Calculations with PBE in VASP were used to find at which strain along [001] under uniaxial stress the volume per atom of SiGe3O8 (C2/m) came to 9.266 Å³, within 0.006 Å³. No runs were possible at settings other than -1, 0, +1 and +2 %.

The first calculation was done at 0 % and gave 9.300 Å³.

At this point the result was too high. It is known that stretching a crystal usually gives it more volume, so the search moved to -1 %. This gave 9.262 Å³.

This met the target within the tolerance. In all, two runs were made.